### A search among crystals that contain tin for a given Young's modulus

The search covers 12 crystals that contain tin, with a Young's modulus of 101 GPa, within 10 GPa, as the aim. One candidate at a time is calculated with PBEsol in VASP 6.6.1.

For each candidate the mean nearest-neighbour distance is known from earlier calculations and appears in the following table.

| candidate | structure | mean nearest-neighbour distance (Å) |
|---|---|---|
| SiGe2Sn | Pmm2 | 2.4869 |
| HfSnPb2O6 | P4/mmm | 2.2070 |
| ZnCdNiSn | P3m1 | 2.5152 |
| Sc3SnN | Pm-3m | 2.3870 |
| SiSn | wurtzite | 2.5914 |
| Si4SnC5 | P3m1 | 1.8999 |
| SrSn | Cmcm | 3.1787 |
| Si5SnC6 | P31m | 1.9052 |
| SnO2 | P4_2/mnm | 2.0673 |
| SiSn | rock salt | 2.7905 |
| KSnAs | P6_3mc | 2.9028 |
| Cd2SnSe2S | I4mm | 2.7191 |

Earlier results for crystals that contain tin show that those with a larger mean nearest-neighbour distance mostly have a lower Young's modulus. The choice of candidate follows this rule.

1. Starting with ZnCdNiSn, the result is 59 GPa.
2. Since the result is too low, Sc3SnN is taken next, with its smaller mean nearest-neighbour distance of 2.3870 Å. It gives 202 GPa.
3. The last two results, joined by a straight line, point to a mean nearest-neighbour distance of about 2.4775 Å. Of the remaining crystals, SiGe2Sn, with 2.4869 Å, is closest and gives 100 GPa.

This is the crystal in question, and no further candidates need be examined.